Target mean nearest-neighbour distance: a search among crystals of space group P-3m1

Among 10 crystals of space group P-3m1, we look for one whose mean nearest-neighbour distance lies within 0.03 Å of 2.52 Å. The calculations use VASP at the PBEsol level, one candidate at a time.

Below, the candidates are listed together with their mean atomic mass, which is known beforehand.

| candidate | mean atomic mass (u) |
|---|---|
| Al2CdCu | 57 |
| In2O3 | 56 |
| K2SnF6 | 35 |
| Sc2CF2 | 28 |
| Y3Si2Cl | 60 |
| Sr2TiSnS6 | 53 |
| SrAg2Te2 | 112 |
| Sc2Ga3InN6 | 41 |
| Hf4In2CN | 121 |
| CdPb2S3 | 104 |

The choice of candidate is guided by earlier results for crystals of space group P-3m1: in these, the mean atomic mass and mean nearest-neighbour distance mostly rise together, so a higher mean atomic mass points to a larger mean nearest-neighbour distance. First, CdPb2S3 is calculated, giving 2.84 Å. Too high. The next choice is Y3Si2Cl, whose mean atomic mass of 60 u is lower, and it yields 2.82 Å. As the value exceeds the target, a crystal with a lower mean atomic mass is chosen next. This is Sc2CF2, at 28 u, and the result is 2.20 Å. Linear estimate for the mean atomic mass at the target: about 45 u. Nearest remaining candidate: Sc2Ga3InN6, at 41 u, giving 2.17 Å. The rule of thumb fails for Sc2Ga3InN6, whose result lies further from the target. The mean atomic mass alone does not decide the outcome, and the search carries on. As the value falls short of the target, a crystal with a higher mean atomic mass is chosen next. This is Al2CdCu, at 57 u, and the result is 2.50 Å. That matches the target within the tolerance, and the search stops.